## A target surface energy among films that contain tantalum

Let's search 11 films that contain tantalum for one whose surface energy comes to 1.33 J/m², within 0.10 J/m², calculating one candidate at a time with PBE in SIESTA. Here is the mean nearest-neighbour distance for every candidate, taken from earlier calculations:

| candidate | crystal structure | film | mean nearest-neighbour distance (Å) |
|---|---|---|---|
| LiTaO3(11-20) | R3c | 7.7 Å | 1.92 |
| TaAl(010) | Cmmm | 10.5 Å | 2.79 |
| TaNbAsP(010) | Imm2 | 6.8 Å | 2.53 |
| TiTaNbC3(010) | Imm2 | 4.4 Å | 2.15 |
| BaTa2O6(100) | Pbam | 12.2 Å | 2.01 |
| TaW2(001) | Fmmm | 20.2 Å | 2.75 |
| Ta2ZnO6(001) | C2 | 11.7 Å | 1.88 |
| Ta2O5(010) | Cmmm | 13.0 Å | 1.94 |
| TaAlO4(001) | C2/m | 6.2 Å | 1.88 |
| TaN(11-20) | WC type | 8.7 Å | 2.16 |
| TaVN2(100) | Imm2 | 7.1 Å | 2.06 |

Because earlier results for films that contain tantalum show a larger mean nearest-neighbour distance mostly paired with a higher surface energy, the mean nearest-neighbour distance guides which candidate to try.

The first candidate is TaVN2(100), and it gives 3.23 J/m². The result exceeds the target, and the search turns to a smaller mean nearest-neighbour distance. The choice is TaAlO4(001), at 1.88 Å, which yields 0.84 J/m². Drawing a straight line through these two points, the target falls near a mean nearest-neighbour distance of 1.92 Å. Closest among the remaining crystals is LiTaO3(11-20) (1.92 Å), which gives 1.35 J/m². Here we have it: this crystal is the one we wanted.